### Adjusting thickness of a film with (111) faces to obtain a given band gap for SrF2 (fluorite)

For SrF2 (fluorite), we seek the thickness of a film with (111) faces that brings the band gap to 6.86 eV, allowing a deviation of 0.01 eV. The values come from SIESTA 5.4.2 calculations with PBEsol+D3(BJ). Calculations are available at 6.7, 10, 13.3 and 16.6 Å and at no other settings.

We begin at 13.3 Å, where the calculation yields 6.82 eV.

Because one result cannot indicate the direction, and this one lies below the target, a second point at 10 Å is calculated. It comes out at 6.86 eV. With this result inside the tolerance, the search stops here, having taken two runs.